The question here is which of 9 films that contain titanium has an electron affinity of 4.099 eV to within 0.090 eV. We calculate the electron affinity candidate by candidate with TPSS, using VASP. We used structures that had previously been relaxed with PBE.

Earlier calculations give the band gap for every candidate, as summarised in the following table.

```
candidate         crystal structure                    film  band gap (eV)
TiZnO3(0001)                    R-3                   9.4 Å           3.26
TiO2(001)                    rutile                   7.4 Å           1.61
TiSiO4(100)                    Cmmm                  12.6 Å           1.42
Zr2TiO6(010)                      –  8 Å, Ti at the surface           2.47
TiBrCl(100)                  P4/nmm                  11.5 Å           1.02
Zr3Ti3Se4O8(001)                  –  8 Å, Se at the surface           1.08
ZrTiO4(001)                       –   8 Å, O at the surface           2.56
MgTi2O5(010)                   Cmcm                   9.8 Å           2.56
Zr3Ti3S4O8(001)                   –   8 Å, S at the surface           1.54
```

Earlier work on films that contain titanium shows that their band gap and electron affinity mostly move in opposite directions: a larger band gap tends to mean a smaller electron affinity. This informs our choice.

1. Calculating Zr3Ti3Se4O8(001) first, we find an electron affinity of 5.180 eV.
2. Since the value is too high, the next candidate should have a larger band gap. We chose TiO2(001), with 1.61 eV, and found 4.037 eV.

This meets the target of 4.099 eV within the tolerance, so the search ends with this crystal.